We ask at which biaxial strain in the (100) plane the maximum zone-centre phonon frequency without LO shift of Al2Cu2TeS3 (C2) reaches 414.1 cm⁻¹, within 0.5 cm⁻¹, and answer this with PBEsol calculations in the unnamed code. Runs are available at 0, +0.75, +1.5 and +2.25 % and at no other settings.

Beginning at +0.75 %, we find 417.4 cm⁻¹. The value lies above the target. With only one point we cannot tell the direction, so we tried 0 % next and obtained 420.6 cm⁻¹. From a straight line through the last pair of results, the target should be reached near +1.52 %. The nearest setting available to us is +1.5 %, and it yields 414.2 cm⁻¹. This meets the target of 414.1 cm⁻¹ within the tolerance, which concludes the search.